# Finding a crystal with a given maximum zone-centre phonon frequency without LO shift among crystals of space group P3m1 that contain tellurium

Which of 9 crystals of space group P3m1 that contain tellurium has a maximum zone-centre phonon frequency without LO shift of 276.58 cm⁻¹, within 7.00 cm⁻¹? To answer this, the maximum zone-centre phonon frequency without LO shift was calculated for one candidate at a time with LDA in CP2K 2026.2. Listed below is the volume per atom for each candidate, as known from earlier calculations.

| candidate | volume per atom (Å³) |
|---|---|
| Bi2SbTe3 | 32.400 |
| B2TeC | 12.168 |
| CuHgTeS | 24.198 |
| AlGe2SbTe5 | 27.176 |
| In4TeSeS2 | 28.057 |
| CdHg2Te2S | 30.593 |
| Ga4Te2SeS | 25.702 |
| HgPbTe2 | 38.488 |
| ZnPbTe2 | 33.890 |

Among crystals of space group P3m1 that contain tellurium, a larger volume per atom has mostly gone with a lower maximum zone-centre phonon frequency without LO shift in earlier results, and the choice of candidates follows this trend.

The search opens with CuHgTeS, whose maximum zone-centre phonon frequency without LO shift comes out at 323.89 cm⁻¹. As the value is above the target, Ga4Te2SeS is chosen next for its larger volume per atom of 25.702 Å³, and it gives 302.62 cm⁻¹. Too high. A crystal with a larger volume per atom is chosen, In4TeSeS2 (28.057 Å³), and gives 265.53 cm⁻¹. From a straight line through the two most recent results, the target corresponds to a volume per atom of roughly 27.355 Å³. The nearest remaining candidate, AlGe2SbTe5 (27.176 Å³), gives 274.24 cm⁻¹. Hence this crystal is the one being looked for, and no further candidates need to be examined.